The task is to find, among 12 crystals that contain zinc, a crystal with a volume per atom of 19.5 Å³ give or take 0.5 Å³. We work through the candidates one by one, using PBE in CP2K.

We already know the mean atomic mass of all candidates, as the following table shows.

| candidate | structure | mean atomic mass (u) |
|---|---|---|
| Zn2Pt | antifluorite | 108.6 |
| CaZnCdS3 | P3m1 | 52.3 |
| Mg2Zn3CdO6 | Cm | 37.8 |
| Zn3Cd2O5 | I-4m2 | 50.1 |
| ZnHgSiS4 | I-4 | 60.3 |
| Zn4Se3S | P-43m | 66.3 |
| ZnSiP2 | P3m1 | 38.9 |
| MnZnO2 | Cm | 38.1 |
| Zn2SeS | P-4m2 | 60.4 |
| MgZn2O3 | Cc | 33.8 |
| MgZn3CdSe5 | R3m | 72.8 |
| ZnPbSbP | Pmm2 | 106.3 |

Earlier results show that, for crystals that contain zinc, the volume per atom is mostly larger where the mean atomic mass is higher. This is the rule we use to pick candidates. First up is CaZnCdS3. Its volume per atom is 25.8 Å³. That is too high, so next we take a crystal with a lower mean atomic mass: MgZn2O3, whose mean atomic mass is 33.8 u. It gives 12.5 Å³. A linear estimate from the last two results suggests a mean atomic mass of roughly 43.5 u. ZnSiP2, with 38.9 u, is the nearest candidate left, and its result is 19.7 Å³. So this crystal is the one we were searching for, and we can stop here.